Looking for a crystal with a chosen band gap among films that contain copper

Among 8 films that contain copper, I searched for the one whose band gap is 0.59 eV, with a tolerance of 0.02 eV. I calculated the band gap for each candidate in turn using PBE in Quantum ESPRESSO. Earlier calculations give the mean nearest-neighbour distance for every candidate. I list them below.

| candidate | crystal structure | film | mean nearest-neighbour distance (Å) |
|---|---|---|---|
| Cu4SbAs(001) | – | 12 Å, As at the surface | 2.5638 |
| Ti3Al2Cu(001) | P2/m | 20.4 Å | 2.6883 |
| TiCoCu2(110) | Pmmm | 6.5 Å | 2.4154 |
| LaCuAg(11-20) | P-6m2 | 6.9 Å | 2.7858 |
| Cu3AgO2(0001) | R-3m | 12.5 Å | 1.9236 |
| CuTe2Br(010) | P2_1/c | 9.6 Å | 2.5060 |
| InCuSeS(11-20) | R3m | 8.0 Å | 2.3689 |
| CuInS2(110) | I-42d | 9.9 Å | 2.3250 |

I chose the next candidate based on earlier results for films that contain copper, where a larger mean nearest-neighbour distance usually comes with a smaller band gap.

I started with LaCuAg(11-20), which gave 0.00 eV.

Because the result was too low, I looked for a smaller mean nearest-neighbour distance and chose CuInS2(110) at 2.3250 Å. I got 0.58 eV.

So this is the crystal I was searching for, and I stopped at this point.